At which strain along [0001] under uniaxial stress does the band gap of Mg2ZnO3 (P-3m1) reach 3.115 eV, within 0.010 eV? We answer this with PBEsol calculations in the unnamed code. The settings you can choose from are -1.6, -0.8, 0, +0.8 and +1.6 %, and nothing in between can be run.

At 0 %, the first calculation gives 3.059 eV. Too low so far. Since one run says nothing about the direction, we add a run at -1.6 %. It gives 3.154 eV.

A linear estimate based on the last two runs points to about -0.94 %. We take the nearest available setting, -0.8 %, which gives 3.108 eV. We are within the tolerance now, so the search stops here after three runs.

The table gives the complete set of runs described above, from first to last.

| strain (%) | band gap (eV) |
|---|---|
| 0 | 3.059 |
| -1.6 | 3.154 |
| -0.8 | 3.108 |